Task: find, among 8 crystals that contain molybdenum, a crystal whose Debye temperature is 303 K (tolerance 20 K). Method: PET-OMAD-S, program: UPET, one candidate per run. The following table lists the mean atomic mass of the candidates, which is known beforehand.

```
candidate         mean atomic mass (u)
NbMo3 (P4/mmm)                    95.2
MoO3 (ReO3 type)                  36.0
TiMo5N6 (C2/m)                    51.0
HfTaMoC3 (Imm2)                   81.9
TiMoC2 (P4/mmm)                   42.0
TaW2Mo (P4/mmm)                  161.1
MoTeS (F-43m)                     85.2
TiMoN (P2_1/c)                    52.6
```

Within crystals that contain molybdenum, earlier results show that candidates with a higher mean atomic mass mostly have a lower Debye temperature. The next candidate is chosen accordingly.

1. First candidate: TiMoN, with 513 K.
2. The last result is too high, so the next candidate has a higher mean atomic mass: NbMo3, with 95.2 u. It gives 380 K.
3. Since the value exceeds the target, we move to a higher mean atomic mass and take TaW2Mo, whose mean atomic mass is 161.1 u. The result is 314 K.

The tolerance is met, and the search ends with this crystal.